Search log for AlAs (wurtzite): which thickness of a film with (11-20) faces gives a band gap of 1.461 eV, with a tolerance of 0.020 eV? Each point is a PBEsol calculation in GPAW 26.7.0. Of all possible settings, only 4, 8.1, 12.1 and 16.2 Å can be used in a run.

A first run is made at 8.1 Å and gives 1.621 eV. Above target so far. To find out which way to go, the next run is at 12.1 Å and gives 1.500 eV. The value moved toward the target without reaching it. A run further along, at 16.2 Å, returns 1.455 eV. 16.2 Å gives 1.455 eV, which meets the target of 1.461 eV. That ends the search, after three runs.